Which of 10 crystals of space group R3 that contain oxygen has a minimum direct gap of 6.98 eV, within 0.10 eV? The candidates are calculated one by one with HSE06@PBE in GPAW 26.7.0. Prior to these calculations, all structures were relaxed with r2SCAN.

The following table gives the mean atomic mass of every candidate, which is known in advance.

| candidate | mean atomic mass (u) |
|---|---|
| HfZn2SnO6 | 52.4 |
| Al3InO6 | 29.2 |
| Li2WSnO6 | 41.2 |
| LaYAl2O6 | 37.8 |
| CsZnAs3O6 | 47.2 |
| CsCdAs3O6 | 51.5 |
| YAl3O6 | 26.6 |
| AlIn3O6 | 46.7 |
| MgCdWGeO6 | 48.9 |
| CsHgAs3O6 | 59.5 |

For crystals of space group R3 that contain oxygen, earlier results indicate that the minimum direct gap is mostly smaller where the mean atomic mass is higher. The choice of the next candidate follows this. A first calculation for MgCdWGeO6 yields 2.97 eV. Since the value is too low, a candidate with a lower mean atomic mass follows, namely YAl3O6 with 26.6 u. The calculation gives 6.94 eV. This crystal is the one looked for, and no further candidates need to be examined.